### Looking for a crystal with a chosen elastic constant C33 among crystals of space group P-4m2 that contain oxygen

I tried to identify which of 11 crystals of space group P-4m2 that contain oxygen has an elastic constant C33 matching 198.41 GPa within 7.00 GPa. For this I ran SevenNet-0 calculations in SevenNet 0.13.0, one candidate at a time.

From earlier calculations, I already knew the formation energy of each candidate. These values are listed here:

| candidate | formation energy (eV/atom) |
|---|---|
| ZrNbO4 | -2.8128 |
| HfNbO4 | -2.9069 |
| MgCdO2 | -1.8219 |
| ZrHfNb2O8 | -2.8594 |
| Zr2HfNbO8 | -3.1218 |
| Rb3K3Ag2O2 | -0.5822 |
| MgZnO2 | -2.0564 |
| ZnCuO2 | -0.9209 |
| Rb3K3Cu2O2 | -0.3820 |
| ZnCdO2 | -1.2282 |
| HfTaO4 | -2.9536 |

For crystals of space group P-4m2 that contain oxygen, earlier results suggest that the elastic constant C33 is mostly lower when the formation energy is higher. I used this rule to pick candidates. I started with HfNbO4, which gave 210.85 GPa. Because the result was too high, I looked for a higher formation energy and chose ZrNbO4 at -2.8128 eV/atom. I got 182.47 GPa. The value was too low. I therefore picked ZrHfNb2O8, with a lower formation energy of -2.8594 eV/atom, and got 196.30 GPa. I took this crystal as the answer, having made three runs.